### ZnS (wurtzite): strain along [11-20] under uniaxial stress required for a target band gap

For ZnS (wurtzite), the strain along [11-20] under uniaxial stress giving a band gap of 2.06 eV within 0.01 eV is located with PBEsol calculations in GPAW 26.7.0. Calculations are available only at 0, +0.8, +1.6 and +2.4 %.

The calculation at +0.8 % comes first and gives 2.12 eV. Too high, but with one run the direction is unknown. A second run at 0 % gives 2.15 eV. From a straight line through the last two results, the target lies at about +2.40 %. We run at +2.4 %, the nearest setting available, and obtain 2.06 eV. This is within tolerance of the target, and the search ends.